Calculations with PET-OMat-S in UPET 0.3.1 are used to find the biaxial strain in the (0001) plane at which the basal-plane lattice thermal conductivity at 300 K of SiC (wurtzite) comes to 310.5 W/(m K), within 9.0 W/(m K). Calculations can be run only at the settings -0.8, 0, +0.8 and +1.6 %, so the answer has to be taken from among these values.

At 0 %, the first run yields 424.2 W/(m K). The value is above the target, and a single run does not show which way to go. A second run at +0.8 % gives 364.3 W/(m K). Drawing a straight line through the two latest points puts the target at roughly +1.52 %. At +1.6 %, the nearest available setting, the result is 304.6 W/(m K). The result lies within the tolerance, and the search stops here.